I went looking among 15 crystals of space group P3m1 for one with an effective electron mass of 0.09 mₑ (tolerance 0.01 mₑ), running CP2K 2026.2 with LDA on one candidate after another. The structures themselves come from an earlier relaxation with PBEsol. The table below lists the minimum direct gap of each candidate, which I took from earlier calculations.

| candidate | minimum direct gap (eV) |
|---|---|
| Y2GaN3 | 1.51 |
| ZnCd3Te4 | 0.66 |
| AlGa2BP4 | 0.64 |
| SiC | 3.13 |
| Ga2InN3 | 0.36 |
| Ga3AlN4 | 2.33 |
| Zn4SiGeO8 | 1.83 |
| Mg6Te2SeS3 | 1.08 |
| Sc2GaN3 | 2.39 |
| Ge2SnTe2Se | 0.37 |
| MgZnCdS3 | 1.06 |
| Si11Ge | 0.88 |
| ScGa4BN6 | 2.28 |
| Ga4InBN6 | 0.87 |
| YAlIn2N4 | 0.84 |

I chose with one rule in mind: for crystals of space group P3m1, earlier results show the minimum direct gap and the effective electron mass mostly rise together, so a larger minimum direct gap points to a larger effective electron mass.

1. The first crystal I calculated was AlGa2BP4, which gave 0.24 mₑ.
2. The result exceeded the target, and a candidate with a smaller minimum direct gap was chosen, Ga2InN3 at 0.36 eV. This gave 0.09 mₑ.

So this is the crystal I was looking for, and I stopped after two runs.